**Finding the biaxial strain in the (100) plane that gives Fe6Co6NiPt (P4mm) a chosen volume per atom**

For Fe6Co6NiPt (P4mm), the task is to find the biaxial strain in the (100) plane at which the volume per atom equals 11.80 Å³ to within 0.01 Å³. The runs below are PET-OMat-S calculations done in UPET. You may choose only among -0.5, 0, +0.5 and +1 %, since no other settings can be run.

We start at 0 %. This gives 11.74 Å³.

To correct a value that is too low, we use the fact that stretching a crystal usually gives it more volume. This leads to +0.5 %, and the run gives 11.77 Å³.

The last two runs define a straight line, which crosses the target at about +1.00 %. At +1 %, the nearest available setting, the result is 11.80 Å³.

Since this is close enough to 11.80 Å³, the search is complete.

The following table shows each of the runs described above, in chronological order.

| strain (%) | volume per atom (Å³) |
|---|---|
| 0 | 11.74 |
| 0.5 | 11.77 |
| 1 | 11.80 |